### Finding the share of Si replaced by Ge that gives Co2PdPtSi4 (Pm) a chosen Young's modulus

This part searches for a value of the share of Si replaced by Ge that brings the Young's modulus of Co2PdPtSi4 (Pm) to 150.7 GPa. Results within 2.0 GPa count as a match. The method is MACE-MPA-0, and the program is MACE. The calculations can only be done at 25, 50, 75 and 100 %.

At 25 %, the first run gives 190.1 GPa. A value above the target at the end of the range leaves only one direction open. The run with 75 % comes next and gives 160.8 GPa. A linear estimate from the last two runs puts the target near 92 %. The closest setting I can use is 100 %. The result there is 149.5 GPa. The target of 150.7 GPa is met within the tolerance. The search took three runs.